Using LDA as run in CP2K 2026.2, calculations are performed for GaSe (P6_3/mmc) at several values of the number of layers until its minimum direct gap lies within 0.05 eV of 0.93 eV. All structures entering these calculations had previously been relaxed with PBE+D3(BJ). Runs can be carried out only at 1, 2, 3 and 4 layers, so the answer has to be found among these settings.

The initial run is made at 3 layers and gives 1.10 eV.

Because the result is too high and a single run cannot reveal the direction to take, a further calculation follows at 1 layer. It gives 1.97 eV.

The change was in the wrong direction. Reversing it, a calculation at 4 layers gives 0.96 eV.

The value now agrees with the target of 0.93 eV within the tolerance, and the search is complete after three runs.